**Worked example: the biaxial strain in its plane at which GeSnBi4Te8 (single layer) reaches a given electron affinity**

Here the biaxial strain in its plane is varied until the electron affinity of GeSnBi4Te8 (single layer) lies within 0.030 eV of 4.400 eV. Every run uses r2SCAN and the program VASP 6.6.1. Runs are available at 0, +1.2, +2.4 and +3.6 % only, so the answer must be sought among these settings.

We begin at 0 % and obtain 4.234 eV. With the first run made at a limit of the range and its value too low, settings on only one side are left for consideration. +1.2 % is selected next. The result is 4.410 eV. This is within the tolerance, so the search stops here. If we interpolate between the calculated points, exactly 4.400 eV corresponds to about +1.13 %.